Among 15 crystals that contain indium, we look for one with a volume per atom of 12.269 Å³, within 0.500 Å³. We calculate candidates one by one with PET-OMAD-S+D3(BJ) in UPET. Our starting point is the mean atomic mass of each candidate, listed below.

```
candidate	structure	mean atomic mass (u)
YSc2InN4	P4mm	44
Al2InSbAs2	Imm2	73
AlGaIn2N4	Pm	48
AlGaIn4N6	P3m1	53
AlGa2InAs4	P-4m2	73
Ga4InP5	I-4m2	55
Al2In3As5	Imm2	77
In2S3	R-3c	65
AlIn3As2P2	Fmm2	73
InPS4	I-4	46
ScAl4GaIn2N8	Cm	35
Al2GaIn2As5	R3m	73
Al2In2SbAs2P	P1	73
YScAl2In2N6	P3m1	42
GaInSb2	F-43m	107
```

For crystals that contain indium, earlier results link a higher mean atomic mass to a larger volume per atom in most cases. We let this steer the search.

1. We begin the search with In2S3 and obtain 21.377 Å³.
2. The value is too high. Next comes ScAl4GaIn2N8, whose mean atomic mass of 35 u is lower, and it gives 12.014 Å³.

This is the crystal we are looking for, so the search stops here.